Tuning the uniaxial stress of TiO2 (P3_121) by strain along [0001] under uniaxial stress

To find the strain along [0001] under uniaxial stress that brings the uniaxial stress of TiO2 (P3_121) to −0.65 GPa (within 0.07 GPa), a series of PBE calculations was run in Quantum ESPRESSO. Runs are available only at -1.5, -0.75, +0.75 and +1.5 %.

At +1.5 %, the starting point, the result is 0.70 GPa. The value so far is too high. Since more stretching needs more tensile stress, the next run moves to +0.75 %, which gives 0.35 GPa. From the last two points, a linear estimate places the target at about −1.39 %. The run at −1.5 %, the closest setting, returns −0.66 GPa. The result meets the target (−0.65 GPa) within tolerance. Search complete.